I want to find the strain along [001] under uniaxial stress at which SnS (Cmcm) has a band gap of 0.339 eV, within 0.020 eV. For this, I run LDA calculations in FLEUR. All structures used here had first been relaxed with rev-vdW-DF2. The protocol allows runs at -2.4, 0, +1.2 and +2.4 % and at no other settings.

At 0 %, the first calculation yields 0.277 eV. The value is below the target, and one run does not show the direction. A second run at +1.2 % gives 0.299 eV. Drawing a straight line through the last two runs puts the target at roughly +3.4 %. I take +2.4 %, the nearest available, and get 0.340 eV. The result lies within the tolerance. I end the search after three runs.

The following table records each of the runs above, in the order in which they were made.

| strain (%) | band gap (eV) |
|---|---|
| 0 | 0.277 |
| 1.2 | 0.299 |
| 2.4 | 0.340 |